**Biaxial strain in the (001) plane as a control on the in-plane stress of CoSi (P2_13)**

For CoSi (P2_13), the question is which biaxial strain in the (001) plane yields an in-plane stress of 2.8 GPa within 0.4 GPa. Calculations with PBE, carried out in VASP 6.6.1, provide the answer. Calculations are available only at the following settings: -1, -0.5, +0.5 and +1 %.

Starting at -0.5 %, the result is -2.0 GPa. The current value is too low, and the physics offers a clear guide here: more stretching needs more tensile stress. Following this, the search turns to +0.5 %, where the value is 1.9 GPa. The change was in the right direction but too small, so we go on to +1 % and obtain 3.8 GPa. No available setting meets the target of 2.8 GPa within the tolerance. The results for the neighbouring settings +0.5 % and +1 % bracket it, but both miss. Of the two, +0.5 % comes closest, giving 1.9 GPa, and linear interpolation places the target at roughly +0.74 %.